At which biaxial strain in the (001) plane does PdSeS (Pca2_1) reach an in-plane stress of 0.8 GPa, within 0.2 GPa? We settle this with rVV10 calculations done in VASP. The available settings are -1.5, -0.75, +0.75 and +1.5 %, and any answer must come from this list.

Our first calculation was done at -1.5 %. It gives -1.8 GPa.

Our current value was too low. Physics helps here: more stretching needs more tensile stress. That fixes the side of the next setting, -0.75 %, and the run there gave -0.9 GPa.

The last two runs define a straight line that crosses the target at about +0.67 %. At +0.75 %, the closest setting we can use, the result is 0.9 GPa.

This result is inside the tolerance, so the search is complete.